# Choosing a crystal with a set formation energy from a group of crystals that contain oxygen

Among 14 crystals that contain oxygen, the aim was to find one with a formation energy of −1.36 eV/atom, within 0.10 eV/atom. Each candidate was calculated separately with r2SCAN+rVV10 in VASP 6.6.1.

The table below lists the volume per atom of each candidate, taken from earlier calculations.

| candidate | structure | volume per atom (Å³) |
|---|---|---|
| TiWO5 | I4mm | 17.35 |
| ZrTiPb2O6 | Fm-3m | 13.06 |
| BaSrTi2O6 | P4mm | 12.31 |
| PbO | Pbcm | 19.23 |
| CrMoO6 | Amm2 | 13.83 |
| WMoO6 | Pmn2_1 | 12.26 |
| SiGe3O8 | Pmm2 | 8.98 |
| ZrHf3O8 | Pm-3m | 10.66 |
| TaPb2BiO6 | Pmm2 | 16.54 |
| CO2 | Cmce | 13.08 |
| Li2NbSbO6 | R-3 | 10.51 |
| MgSn5O6 | P4mm | 17.30 |
| Zr3HfO8 | P-4m2 | 11.12 |
| MgGe2SnO5 | P3m1 | 14.68 |

Since earlier results for crystals that contain oxygen mostly paired a larger volume per atom with a higher formation energy, this was used to decide which candidate to try.

For the first candidate, Li2NbSbO6, the formation energy was −2.34 eV/atom.

Since the result was below the target, I moved to a larger volume per atom and took CrMoO6 (13.83 Å³). This gave −1.78 eV/atom.

A linear estimate from the last two results placed the target at a volume per atom of about 16.32 Å³. The nearest candidate left was TaPb2BiO6 (16.54 Å³), which gave −1.90 eV/atom.

With TaPb2BiO6, the value moved away from the target instead of toward it. This showed that the volume per atom alone did not decide the result, and the search was continued. To bring the value up, a candidate with a larger volume per atom was needed. The choice was PbO, at 19.23 Å³, and its result was −1.30 eV/atom.

The result was within the tolerance, so this crystal was the one looked for.